The task is to find, among 11 crystals of space group Cmmm, a crystal with a Young's modulus of 210.76 GPa, to within 10.00 GPa, calculating one candidate at a time with r2SCAN in VASP 6.6.1. To start with, this is the formation energy of each candidate from earlier calculations:

| candidate | formation energy (eV/atom) |
|---|---|
| Sn4TeSe3 | −0.3598 |
| HfSi2SnO8 | −2.7387 |
| SiGeO4 | −2.3602 |
| Co2IrSn3 | −0.0607 |
| TaNbAl6 | −0.4321 |
| TiSiO4 | −3.0754 |
| Pb4TeSe3 | −0.6262 |
| ZrGeO4 | −2.7071 |
| Ge4TeSe3 | −0.0896 |
| Hg4TeSe3 | −0.0744 |
| TaMo | −0.0998 |

We lean on earlier results for crystals of space group Cmmm here, which show that those with a higher formation energy mostly have a lower Young's modulus. The first candidate is HfSi2SnO8, with a Young's modulus of 362.90 GPa. We're above the target, so we pick TaNbAl6, whose formation energy of −0.4321 eV/atom is higher. That gives 273.54 GPa. The result is too high, so a crystal with a higher formation energy comes next: Co2IrSn3, with a formation energy of −0.0607 eV/atom. It gives 207.73 GPa. That settles it: this crystal is the one we were looking for.